## Finding the biaxial strain in the (111) plane that gives CuI (zinc blende) the required in-plane stress

This search finds the biaxial strain in the (111) plane that brings the in-plane stress of CuI (zinc blende) to 1.0 GPa, with a tolerance of 0.2 GPa. All runs were done with GFN1-xTB in tblite. For this question, the choice is limited to -2, -1, +1 and +2 %, since those are the only settings at which runs are possible.

The first run, at -2 %, gives -1.8 GPa. The current value is too low, and more stretching needs more tensile stress. This points to -1 % as the next setting. The run gives -0.9 GPa. A linear estimate from the last two runs puts the target near +1.1 %. We run at +1 %, the closest available setting, and get 0.9 GPa. The target is met at +1 %, with 0.9 GPa.